# Finding the pressure at which CoNi2S4 (spinel) reaches a target mean nearest-neighbour distance

Here is how I found the pressure at which CoNi2S4 (spinel) has a mean nearest-neighbour distance of 2.093 Å, to within 0.003 Å. All runs were done with PBEsol in the unnamed plane-wave code. Bear in mind that the calculations can be set up at 0, 4, 8 and 12 GPa and at no other settings.

I started at 0 GPa and got 2.144 Å.
The value so far was too high, and since pressure usually brings the atoms closer together, the next setting had to lie on the side that corrects this. I chose 4 GPa, which gave 2.125 Å.
A straight line through the last two runs reaches the target at about 10.7 GPa, and the nearest setting available is 12 GPa, which gave 2.092 Å.
Since this lies within the tolerance, the search was complete after three runs.

Here are all the runs I just described, in the order I made them:

```
pressure (GPa)  mean nearest-neighbour distance (Å)
0                                             2.144
4                                             2.125
12                                            2.092
```